The task is to find, among 9 films with (001) faces, a crystal with an ionisation energy of 6.033 eV, to within 0.100 eV. Each candidate is calculated separately with WC in GPAW. These results rest on structures relaxed with PBE, which is another method than the one used here.

Before we begin, it helps to see what is known. Earlier calculations give the following band gaps for the candidates.

\begin{tabular}{lrrr}
\hline
candidate & crystal structure & film & band gap (eV) \\
\hline
LiAlO2(001) & P4\_12\_12 & 9.4 Å & 3.8 \\
KNaSe(001) & Pnma & 8.8 Å & 1.8 \\
TaAlO4(001) & C2/m & 12.4 Å & 3.8 \\
TeO2(001) & P2\_12\_12\_1 & 17.6 Å & 2.9 \\
PbSe(001) & rock salt & 18.6 Å & 0.8 \\
MgTi2O5(001) & Cmcm & 5.1 Å & 2.6 \\
Si(001) & diamond & 8.2 Å, H-capped & 1.4 \\
SiO2(001) & P4\_12\_12 & 8.9 Å & 4.0 \\
MgF2(001) & rutile & 7.7 Å & 6.0 \\
\hline
\end{tabular}

For films with (001) faces, earlier results suggest a pattern. Where the band gap is larger, the ionisation energy is mostly higher as well. We let this guide the search.

1. We start the search with KNaSe(001) and obtain 3.327 eV.
2. The result falls short of the target. So we look for a larger band gap and take SiO2(001), with 4.0 eV. Its result is 7.877 eV.
3. Drawing a straight line through the last two results, we expect the target near a band gap of 3.1 eV. The closest remaining candidate is TeO2(001) at 2.9 eV, and it gives 6.966 eV.
4. The value is above the target. We therefore choose MgTi2O5(001), which has a smaller band gap of 2.6 eV, and obtain 6.062 eV.

That is close enough to 6.033 eV, and the search ends with this crystal.